# Search among crystals that contain calcium for a wanted formation energy

The question was which of 12 crystals that contain calcium would give a formation energy of -2.625 eV/atom, with a tolerance of 0.100 eV/atom. Candidates were calculated one after the other with SevenNet-0 in SevenNet. For each candidate, the volume per atom was available from previous calculations. These values are listed here.

```
candidate	volume per atom (Å³)
CaCu2Sn2 (I4/mmm)	21.71
CaZn3F8 (Pm-3m)	11.57
Ba3Sr2CaO6 (P-62m)	19.06
BaCa (CsCl type)	51.96
Sr2CaHf2O7 (I4mm)	14.66
CaIrO3 (Cmcm)	11.67
Ca2GaAuO4 (P4/mmm)	13.60
Ba2CaTi3O9 (P4/mmm)	12.68
Ca2YRuO6 (C2/m)	13.35
CaMgTe4 (P2_1/c)	32.84
CaMgO2 (Fd-3m)	11.91
Ca2NbBiO6 (Amm2)	22.12
```

Earlier results for crystals that contain calcium showed that those with a larger volume per atom mostly had a higher formation energy, and this guided the choice of candidates.

1. The calculation for the first candidate, Ba2CaTi3O9, gave -3.124 eV/atom.
2. With the result too low, we chose Ba3Sr2CaO6, whose volume per atom of 19.06 Å³ was larger. Its calculation gave -2.584 eV/atom.

This was the crystal we had been looking for, and the search ended there.